Task: find the biaxial strain in the (110) plane at which Ga2HgSe4 (I-4) has a volume per atom of 25.15 Å³ (tolerance 0.05 Å³). Method: PBEsol, in GPAW. Runs can be made only at -3, -2, -1 and 0 %.

Run 1 (−3 %): 24.53 Å³. The value so far is too low. Since stretching a crystal usually gives it more volume, the next setting is −1 %, on the side this indicates. It gives 25.14 Å³. The target is 25.15 Å³, and this result is within the tolerance. Total: two runs.